Finding the biaxial strain in the (001) plane that gives NbC (rock salt) the wanted Drude plasma energy

The question is simple to state: what biaxial strain in the (001) plane gives NbC (rock salt) a Drude plasma energy of 7.65 eV, to within 0.01 eV? Calculations with PBEsol in Quantum ESPRESSO provide the answer. For this question, I am limited to -1.6, -0.8, 0, +0.8 and +1.6 %.

My first run is at 0 %. The result is 7.58 eV. The value so far is too low, but I do not yet know which way to go. A second run at -1.6 % gives 7.73 eV.

A linear estimate based on the last two runs gives about -0.75 %. Since -0.8 % is the nearest setting available, I run it and find 7.65 eV. The result is close enough to the target, so I end the search after three runs.

The following table gives all of these runs in the order in which I made them.

| strain (%) | Drude plasma energy (eV) |
|---|---|
| 0 | 7.58 |
| -1.6 | 7.73 |
| -0.8 | 7.65 |